Choosing the biaxial strain in the (001) plane that gives AlGa5As6 (C222) a wanted volume per atom

The task is to find the biaxial strain in the (001) plane that gives AlGa5As6 (C222) a volume per atom of 23.4 Å³. The result may differ from the target by 0.1 Å³. Each run uses PBE in GPAW. The available settings are limited to -2, -1, 0, +1 and +2 %.

We begin with a run at 0 %. This gives 23.9 Å³. The current value is too high. From physics, stretching a crystal usually gives it more volume. The search therefore moves to -1 %. This run gives 23.7 Å³. A linear estimate from the last two runs puts the target near -2.5 %. The closest setting that can be used is -2 %. The run there gives 23.4 Å³. This value is close enough to 23.4 Å³. The search ends after three runs.